The search concerned 11 crystals that contain sulfur. A Young's modulus of 80.58 GPa, with a tolerance of 1.00 GPa, was to be found, and the candidates were calculated one at a time at the SevenNet-l3i5 level with SevenNet.

The volume per atom of each candidate is known from earlier calculations and is listed below.

| candidate | structure | volume per atom (Å³) |
|---|---|---|
| La4Se3SO2 | Pmc2_1 | 25.361 |
| ThSO | P4/nmm | 17.933 |
| Zn4Te2SeS | P4/mmm | 21.351 |
| Zn5Te2Se2S | R3m | 25.331 |
| In2Cu2SeS3 | C2 | 22.596 |
| YS | rock salt | 21.262 |
| Al3Te2S | P-3m1 | 21.805 |
| Cu2HgSiTeSeS2 | Cm | 22.840 |
| Sn3PbSeS3 | Immm | 26.121 |
| YTaPb2S6 | C2/m | 24.743 |
| CdAg2SnS4 | Ama2 | 25.402 |

The selection is guided by earlier results for crystals that contain sulfur, in which a larger volume per atom mostly went with a lower Young's modulus.

The calculations began with In2Cu2SeS3, whose Young's modulus came out as 54.79 GPa. Since the last result was too low, a candidate with a smaller volume per atom was taken. For YS (21.262 Å³), 80.93 GPa was obtained. The target of 80.58 GPa is thus met within the tolerance, and the search is concluded after two runs.